The aim is to find the biaxial strain in the (001) plane at which HfTiPb2O6 (Fm-3m) attains a minimum direct gap of 2.258 eV, to within 0.008 eV. Calculations with PBEsol in GPAW provide the answer. Only the settings -2.25, -1.5, -0.75 and 0 % enter the calculations, so the answer must come from among them.

Starting at 0 %, we find 2.423 eV. With the first run at the edge of the range and its value too high, every remaining candidate lies on one side. The search turns to -0.75 % and obtains 2.371 eV. The two most recent runs define a straight line that meets the target at about -2.38 %. The run at -2.25 %, the nearest available setting, gives 2.253 eV. The value now falls within the tolerance, which ends the search after three runs.